The question is at which biaxial strain in the (001) plane the band gap of HfSn3O8 (Cmmm) reaches 1.413 eV, within 0.009 eV. I answered it with PBE calculations in CP2K 2026.2. I can only run it at -1.5, -1, -0.5 and 0 %.

At 0 %, the first result is 1.395 eV. Since the first run already used a setting at the end of the range, there was nowhere to go but back. Its value had been too low. I moved to -1 %. That run gives 1.489 eV. The results at -1 % and 0 % bracket the target. The next run was at -0.5 %, in between, and gives 1.442 eV. The search ends without a match. The results for -0.5 % and 0 % bracket 1.413 eV, and there is no setting between these two. Still, neither is close enough. I would report 0 %, which gives 1.395 eV and is the closer of the two. A linear estimate puts the crossing at about -0.19 %.